**Finding the share of Ti replaced by Nb at which TiB2 (P6/mmm) reaches a chosen Young's modulus**

Using UPET with PET-OMAD-S, several runs were made to find the share of Ti replaced by Nb at which TiB2 (P6/mmm) has a Young's modulus of 554.82 GPa, allowing a difference of 6.00 GPa. It should be kept in mind that runs are possible only at 0, 33.3, 66.7 and 100 %.

The search starts at 100 %, where the result is 444.50 GPa.

Since the first result was too low and it came from the setting at the very end of the range, the search had to move in the only direction left. This led to 66.7 %, which gave 480.69 GPa.

The result is closer but still short of the target, so the next run is at 0 %, further in the same direction. It gives 555.11 GPa.

This result is close enough to the target of 554.82 GPa, and the search stops after three runs.

Interpolation between the runs gives about 0.3 % as the setting for exactly 554.82 GPa.

To make the steps easier to follow, every run described above is listed in the table below in the order it was made.

```json
[
  {"share replaced (%)": 100, "Young's modulus (GPa)": 444.50},
  {"share replaced (%)": 66.7, "Young's modulus (GPa)": 480.69},
  {"share replaced (%)": 0, "Young's modulus (GPa)": 555.11}
]
```